The biaxial strain in the (001) plane at which Fe3CoNi5Pt3 (Pmm2) reaches a chosen density

Using EAM in LAMMPS, I searched for the biaxial strain in the (001) plane at which the density of Fe3CoNi5Pt3 (Pmm2) equals 13.031 g/cm³, within a tolerance of 0.003 g/cm³. As it stands, we can compute results at 0, +1, +2 and +3 % and at no other settings.

The calculation at +3 %, the first of the series, gave 13.024 g/cm³.

It is known that stretching a crystal usually lowers its density. As the value was too low, the next run used +2 %, and the result was 13.031 g/cm³.

As this is within the tolerance, no further runs were needed. The search took two runs in total.